We look for the pressure at which Si2Ge (Imm2) has a mean nearest-neighbour distance of 2.3623 Å, within 0.0009 Å, and run PBEsol calculations in GPAW to find it. We can run the calculations only at 0, 0.5, 1 and 2 GPa.

We begin with 0 GPa, which gives 2.3711 Å.

So far the result is too high. We know that pressure usually brings the atoms closer together, so the next run uses 1 GPa and gives 2.3623 Å.

That is close enough to the target of 2.3623 Å, and the search ends.